**Setting the biaxial strain in the (100) plane to reach a chosen mean nearest-neighbour distance in Sc2Se3 (Pnma)**

The aim is to find the biaxial strain in the (100) plane that gives Sc2Se3 (Pnma) a mean nearest-neighbour distance of 2.7610 Å, to within 0.0010 Å. We run calculations with r2SCAN in VASP to find it. Only the following settings are possible for the runs: -2, -1, 0, +1 and +2 %.

The first run is at −2 %. It gives 2.7253 Å.

It is known that stretching a crystal usually moves its atoms apart. The current value is too low, so the next setting was 0 %. This run gave 2.7548 Å.

The result moved toward the target but fell short. We take a further step, to +1 %, and get 2.7609 Å.

This is within the tolerance of the target, so the search ends.